# Finding the share of Mo replaced by Nb at which Mo (bcc) reaches a target bulk modulus

To find out at which share of Mo replaced by Nb the bulk modulus of Mo (bcc) equals 201 GPa to within 6 GPa, a series of PET-OMAD-S calculations was run in UPET. Only the settings 0, 25, 50, 75 and 100 % were available for the runs.

A first run was made at 0 % and gave 259 GPa.

Run one used an end setting and came out too high. That leaves settings on one side only. Next is 25 %, which gives 234 GPa.

The last two runs give a straight line that meets the target at roughly 58 %, and the run at the closest available setting, 50 %, gives 201 GPa.

That is within the tolerance, so this run concluded the search.